We want to know at which strain along [111] under uniaxial stress the isotopically pure lattice thermal conductivity at 300 K of Li2Se (antifluorite) comes to 12.84 W/(m K), allowing a deviation of 0.08 W/(m K). Calculations with PBEsol in GPAW give the answer. You may choose only among -2, -1, 0, +1 and +2 %, since no other settings can be run.

The search begins with a run at 0 %, which gives 12.24 W/(m K). That is too low. To find out which way to move, a second run at +2 % is needed. It gives 10.51 W/(m K). The last two runs define a straight line, which crosses the target at about -0.7 %. At -1 %, the nearest available setting, the result is 12.79 W/(m K). This is within the tolerance, so the search ends after three runs.

The runs discussed above are gathered in the following table, listed in the order they were carried out.

\begin{tabular}{lr}
\hline
strain (\%) & lattice thermal conductivity at 300 K, single isotopes (W/(m K)) \\
\hline
0 & 12.24 \\
2 & 10.51 \\
-1 & 12.79 \\
\hline
\end{tabular}